## Selecting from crystals that contain silicon by density of states near the Fermi level

Among 12 crystals that contain silicon, the aim is to find a crystal with a density of states near the Fermi level of 0.311 states/eV per atom, within 0.007 states/eV per atom. Each candidate is calculated in turn, using rSCAN in GPAW. Before these calculations, the crystal structures had been relaxed with a different method, rev-vdW-DF2.

The following table lists the known mean atomic mass of each candidate.

```
candidate    structure  mean atomic mass (u)
CdSiS2           P-6m2                  51.2
Si4Ge2PbC3        P3m1                  50.1
Si2GeSnC2         P3m1                  45.3
Si4Ge2SnC3        P3m1                  41.2
ZrSiC2           P-6m2                  35.8
CdSiSe2          P-6m2                  74.6
CdSiO2           P-6m2                  43.1
SiSeBr2           C2/m                  66.7
Si3Sn2Pb2C3       P3m1                  77.2
Si4GeC3           P3m1                  27.6
Si3Ge2Sn2C3       P3m1                  50.3
SiSeI2            C2/m                  90.2
```

Since, among crystals that contain silicon, the density of states near the Fermi level has mostly been higher where the mean atomic mass is higher, the workflow takes this into account when choosing the next candidate.

The search starts with Si4Ge2PbC3, and the calculation gives 0.135 states/eV per atom. This is too low, so the next candidate should have a higher mean atomic mass. The choice is SiSeI2, whose mean atomic mass is 90.2 u, and it gives 0.408 states/eV per atom. A straight line through the last two results puts the target at a mean atomic mass of about 76.0 u. Of the remaining candidates, Si3Sn2Pb2C3 comes closest with 77.2 u, and it gives 0.307 states/eV per atom. This crystal is therefore the one the search was looking for, and the search ends after three runs.